At which strain along [11-20] under uniaxial stress does the density of MnS (NiAs type) come to 4.519 g/cm³? The tolerance is 0.004 g/cm³. To answer this, I ran PBE calculations in GPAW. Results can be computed for -2.4, -1.6, -0.8 and 0 %, but not for any other setting.

At 0 %, the first run gives 4.486 g/cm³. So far the result is too low. Since stretching a crystal usually lowers its density, the next setting should be -1.6 %. The run with -1.6 % gives 4.544 g/cm³. Following a straight line through the last two points, the target lies near -0.91 %. The next run is therefore at -0.8 %. It gives 4.518 g/cm³. The result matches 4.519 g/cm³ within the tolerance. So the search stops after three runs.